The aim is to find the shear strain between [11-20] and [1-100] at which WSe2 (P6_3/mmc) attains a mean nearest-neighbour distance of 2.5459 Å, to within 0.0006 Å. Calculations with rev-vdW-DF2 in VASP 6.6.1 provide the answer. Runs are available at 0, +1.12, +2.25 and +3.38 % and at no other settings.

We begin at +2.25 % and obtain 2.5379 Å. The value lies below the target. One run alone does not reveal the direction, so we try +1.12 % next and obtain 2.5420 Å. A linear estimate places the target at about 0.0 %. Taking the nearest available setting, 0 %, we obtain 2.5460 Å. The value now falls within the tolerance, which ends the search after three runs.

The table below lists every run described above, in the order in which it was made.

| strain (%) | mean nearest-neighbour distance (Å) |
|---|---|
| 2.25 | 2.5379 |
| 1.12 | 2.5420 |
| 0 | 2.5460 |